Candidate search by effective hole mass across crystals of four elements

To find which of 16 crystals of four elements reaches an effective hole mass of 0.83 mₑ (within 0.07 mₑ), candidates were run one by one with rSCAN in VASP. All geometries come from an earlier relaxation with r2SCAN.

For each candidate, the band gap is already known from earlier calculations:

```
candidate     structure  band gap (eV)
BaTiAl2O6        P4/mmm           0.56
BaZrAl2O6        P4/mmm           2.09
AlIn2AsP2          P3m1           1.42
Ga6SbAsP4          C222           1.13
Rb2NaSbCl6        Fm-3m           3.40
Zr2Pb4Sb2O13       Imm2           1.88
Ga3SbAsP           Imm2           0.63
Al3Ga3AsP5         P3m1           1.60
Al5GaP4N2            Cm           0.59
Zn3TeSeS           Imm2           1.58
SrZrAl2O6        P4/mmm           2.10
HfPtSn2Se8         C2/m           0.43
ScIn3Bi2N6           C2           0.71
BaHfAl2O6        P4/mmm           2.50
Al2GaAg3Se6          C2           0.90
Ba3AsPS8           P3m1           1.70
```

As earlier results for crystals of four elements show, a larger band gap usually means a larger effective hole mass. Candidates are chosen with this in mind.

Run 1: ScIn3Bi2N6, with 0.32 mₑ. The value is below target. A larger band gap should help, so AlIn2AsP2 (band gap 1.42 eV) was run next and gives 0.21 mₑ. The result for AlIn2AsP2 moved away from the target, against the rule of thumb, so band gap is not all that counts. The search continues. With the result too low, the search moves to SrZrAl2O6, whose band gap is 2.10 eV, a larger value. It yields 0.81 mₑ. This is the crystal the search was looking for, so it ends here.